The aim is to find the strain along [010] under uniaxial stress at which the volume per atom of PtRu7 (Fmm2) reaches 13.588 Å³, within 0.010 Å³. Calculations with PET-MAD-S 1.6 in UPET 0.3.1 are used to answer this. Because the runs were restricted to -2, -1, 0, +1 and +2 %, intermediate settings are not considered here.

The search begins at 0 %, where the result is 13.716 Å³. It is known that stretching a crystal usually gives it more volume. With the current value too high, the search therefore continues at −1 %, where the result is 13.652 Å³. The last two runs, joined by a straight line, point to roughly −2.0 %. Since −2 % is the nearest setting available, it is calculated next and gives 13.587 Å³. In total three runs were needed, as this result falls within the tolerance.